For Mg2GeSnO6 (R3), we search for the biaxial strain in the (0001) plane that gives a minimum direct gap of 2.81 eV within 0.01 eV. The runs use PBE in CP2K. Calculations are available only at -0.5, 0, +0.5 and +1 %.

A first run at 0 % yields 3.01 eV. This is too high. One run does not show which way to go. A second run at +1 % gives 2.81 eV. This value is close enough to 2.81 eV. The search is complete after two runs.